Which pressure gives TiAl3 (I4/mmm) a linear thermal expansion coefficient at 300 K of 8.9 ×10⁻⁶/K? The tolerance is 0.2 ×10⁻⁶/K. Runs with PET-OMAD-S in UPET settle this. The permitted settings are 0, 1.5, 3 and 6 GPa. Runs at other settings are not possible.

A first calculation at 0 GPa yields 13.4 ×10⁻⁶/K. The opening run used the extreme setting at one end. Its value lay above the target. The remaining candidates all lie on one side of it. Of these, 3 GPa comes next. It yields 10.3 ×10⁻⁶/K. The direction was right, the step too short. A run at 6 GPa goes further. The result is 8.8 ×10⁻⁶/K. This is close enough to the target. No further runs are needed. By interpolation, the value of 8.9 ×10⁻⁶/K lies at about 5.80 GPa.